Calculations with PBEsol in VASP were used to determine the thickness of a film with (110) faces at which Mg2ZnCdO4 (P4mm) attains an ionisation energy of 4.88 eV, within 0.02 eV. Only the settings 4.4, 6.6, 8.8 and 11 Å are accessible in the present set of runs.

The first run, at 8.8 Å, gives 4.85 eV. Being too low, the result alone does not indicate the way to go, so we tried 4.4 Å next and obtained 5.04 eV.

The runs at 4.4 Å and 8.8 Å bracket the target. An intermediate run at 6.6 Å gives 4.89 eV. No further settings were tried, as this value falls within the tolerance. The search thus required three runs.